# A step-by-step search among crystals of three elements for a target maximum atomic spin moment

Our task is to find a crystal. It should have a maximum atomic spin moment of 3.8 μB, within 0.2 μB. The candidates are 10 crystals of three elements, and we calculate them one by one with LDA in CP2K. All structures had been relaxed in advance. That relaxation used PBE, a different method.

Before we start, let us look at what is known. Earlier calculations provide the density of states near the Fermi level of each candidate. The table lists them.

```
candidate          DOS within 0.2 eV of the Fermi level (states/eV per atom)
Zr6MnTe2 (P-62m)                                                         0.8
AlCo4Ge (P-6m2)                                                          1.5
MgFeB4 (P6/mmm)                                                          0.4
VCrO3 (R32)                                                              1.5
MnCrTe2 (P-3m1)                                                          0.6
MgFeO2 (R-3m)                                                            0.4
MnBiO3 (P4mm)                                                            0.2
CrMoB4 (Immm)                                                            0.7
MnNiGe (P6_3/mmc)                                                        0.7
FeCo2Ni (Cmmm)                                                           0.9
```

The density of states near the Fermi level is a good guide here. For crystals of three elements, earlier results show that a higher density of states near the Fermi level mostly means a smaller maximum atomic spin moment. We choose candidates with this in mind.

Our first choice is FeCo2Ni. For it we obtain 2.7 μB. The result is below what we want. We turn to CrMoB4, which has a lower density of states near the Fermi level of 0.7 states/eV per atom. Its calculation gives 0.0 μB. Here the rule of thumb fails. CrMoB4 moved us away from the target. The density of states near the Fermi level does not explain everything. We continue. Since the value was too low, MnBiO3 was calculated next, its density of states near the Fermi level of 0.2 states/eV per atom being lower. The result was 3.8 μB. This crystal fits. The search is over.